On the pressure required for a given mean nearest-neighbour distance of SiGe (P-6m2)

The question is at which pressure the mean nearest-neighbour distance of SiGe (P-6m2) reaches 2.3978 Å, within 0.0010 Å. I approached it with PBE calculations in VASP. The available settings are limited to 0, 0.5, 1, 1.5 and 2 GPa, so the answer has to be taken from among these.

At 0 GPa, the calculation gives 2.4175 Å.
At this point the result is too high. It is known that pressure usually brings the atoms closer together, so the search moves to 0.5 GPa. This gives 2.4122 Å.
Drawing a straight line through the two most recent points puts the target near 1.86 GPa, so the next run is at 2 GPa, the closest setting available, and it yields 2.3975 Å.
This agrees with 2.3978 Å within the tolerance, so no further runs are needed.

For completeness, the runs are listed here in the order in which they were done.

```
pressure (GPa)	mean nearest-neighbour distance (Å)
0	2.4175
0.5	2.4122
2	2.3975
```